## Adjusting the biaxial strain in the (001) plane to obtain a chosen strain normal to the plane for ZnS (zinc blende)

Using UPET 0.3.1 with PET-OMAD-S, runs at several settings were made to find the biaxial strain in the (001) plane at which the strain normal to the plane of ZnS (zinc blende) is 2.42 %, within 0.20 %. Only the settings -2, -1, +1 and +2 % were available for the runs.

The first run, at +2 %, gives -2.44 %. Physics gives a clear hint here: a crystal that is stretched in a plane usually gets thinner across it. With the value too low, the next setting to try was +1 %, and it produced -1.23 %. A linear estimate from the last two runs puts the target near -2.0 %, so I chose the nearest available setting, -2 %, where the result is 2.36 %. That is within the tolerance, so this run concluded the search.